This search looks for a maximum zone-centre phonon frequency without LO shift of 204.98 cm⁻¹, within 10.00 cm⁻¹, among 9 crystals of two elements. Each candidate is calculated in turn with PW91 in SIESTA 5.4.2.

The following table lists the volume per atom of every candidate from earlier calculations.

```
candidate,structure,volume per atom (Å³)
MoC,rock salt,10.5
Mg3Bi2,P-3m1,29.1
SiO2,rutile,8.1
Na3As,P6_3/mmc,25.7
AgP2,P2_1/c,19.4
ScN,P6_3/mmc,13.6
Al2Pt,I4/mmm,15.5
ScAu2,I4/mmm,18.4
ZnS,wurtzite,20.0
```

Previous results on crystals of two elements indicate that the maximum zone-centre phonon frequency without LO shift is mostly lower where the volume per atom is larger. The search relies on this trend.

Our first candidate, ZnS, yields 339.49 cm⁻¹. Since the value is above the target, we try Na3As, with a larger volume per atom of 25.7 Å³. This gives 204.26 cm⁻¹. This crystal is therefore the one sought, and the search ends.